## Finding a crystal with a given substitution energy among iodine-doped crystals

Our task is to find, among 9 iodine-doped crystals, a crystal with a substitution energy of 1.08 eV, within 0.06 eV. Each candidate is calculated in turn with PBE+D3(BJ), using GPAW. Each candidate's distance to the site's neighbours is already available from earlier calculations, and the table below sets these values out.

```
candidate  crystal structure                                                             defect  mean distance to neighbours (Å)
Pt2Te2SeS               P3m1                                          I-doped, cell of 24 atoms                           2.7704
TaSnSe4                P-3m1                                          I-doped, cell of 24 atoms                           3.0140
HfSiTe                P4/nmm                                          I-doped, cell of 24 atoms                           2.9638
GaInSeS                  R3m                                          I-doped, cell of 28 atoms                           2.8286
MoS2                P6_3/mmc  I-doped, +1% biaxial strain in the (0001) plane, cell of 24 atoms                           2.7871
WMoSe3S                 P3m1                                          I-doped, cell of 24 atoms                           2.7895
MoSeS                     Pm                                          I-doped, cell of 24 atoms                           2.7684
Ga2TeSe                  R3m  I-doped, −1% biaxial strain in the (0001) plane, cell of 28 atoms                           2.7908
Se                    P3_221                                          I-doped, cell of 27 atoms                           2.9613
```

For iodine-doped crystals, earlier results suggest that the distance to the site's neighbours and the substitution energy tend to move in opposite directions: a larger distance to the site's neighbours mostly comes with a lower substitution energy. This helps us choose among the candidates.

Our first choice is I-doped MoSeS, for which we obtain 1.35 eV. This is too high, so a crystal with a larger distance to the site's neighbours is chosen next: I-doped Ga2TeSe, with a distance to the site's neighbours of 2.7908 Å. It gives 0.47 eV. A linear estimate from the last two results places the target near a distance to the site's neighbours of 2.7753 Å. Among those left, I-doped Pt2Te2SeS comes closest with 2.7704 Å, and the calculation gives 0.75 eV. So the search comes to an end without finding the crystal. If the guiding rule holds, its distance to the site's neighbours ought to lie between 2.7684 Å and 2.7704 Å, and the results gathered so far agree with that, but no candidate we have not yet tried has a distance to the site's neighbours in this range. The closest value we obtained was 1.35 eV, for I-doped MoSeS.